Finding a suitable surface energy among films that contain magnesium

Which of 12 films that contain magnesium has a surface energy of 1.23 J/m², within 0.04 J/m²? The surface energy was calculated for one candidate at a time with PBE in the unnamed plane-wave code. For each candidate, the mean nearest-neighbour distance has already been calculated. These values are collected below.

| candidate | crystal structure | film | mean nearest-neighbour distance (Å) |
|---|---|---|---|
| MgSiP2(110) | I-42d | 8.1 Å | 2.29 |
| Li2MgZnAg4(10-10) | R-3m | 6.6 Å | 2.68 |
| Mg2ZnCdO4(010) | Cm | 5.1 Å | 1.95 |
| Mg2PdPt(010) | C2/m | 4.5 Å | 2.68 |
| MgO(001) | rock salt | 17.0 Å | 2.12 |
| MgGeO3(0001) | R-3 | 4.6 Å | 1.91 |
| Mg4SiGe(101) | P4/mmm | 14.5 Å | 2.73 |
| Mg2SnO4(100) | Pbam | 13.0 Å | 2.02 |
| MgZn4S5(11-20) | R3m | 3.9 Å | 2.28 |
| MgSiO3(001) | C2/m | 16.7 Å | 1.71 |
| MgCdSe2(11-20) | R3m | 8.6 Å | 2.57 |
| Mg2Zn3SnSe3S3(10-10) | P31m | 12.1 Å | 2.43 |

Among films that contain magnesium, a larger mean nearest-neighbour distance has in earlier results mostly gone together with a lower surface energy, and the search makes use of this.

For MgCdSe2(11-20), the first candidate, the calculated surface energy is 0.34 J/m².

The value lies below the target. MgGeO3(0001), whose mean nearest-neighbour distance is smaller at 1.91 Å, is therefore calculated next and gives 0.92 J/m².

As the result falls short of the target, the search moves to a smaller mean nearest-neighbour distance. The next candidate, MgSiO3(001) (1.71 Å), yields 1.44 J/m².

No untried candidate has a mean nearest-neighbour distance in the range from 1.71 Å to 1.91 Å, which is where the results so far and the guiding rule place the wanted crystal. The search therefore stops here. The nearest value obtained was 1.44 J/m², for MgSiO3(001).